At which strain along [110] under uniaxial stress does the uniaxial stress of MgCd4Te3Se2 (I-4m2) reach 0.207 GPa, within 0.040 GPa? We answer this with calculations using PET-OMAD-S in UPET. Runs are available at -1.5, -0.75, +0.75 and +1.5 % and at no other settings.

The first run, at -1.5 %, gives -0.349 GPa. It helps to recall that more stretching needs more tensile stress. With the value too low, this points us toward +0.75 %, which gives 0.198 GPa. We are now close enough to the target of 0.207 GPa, and the search is complete after two runs.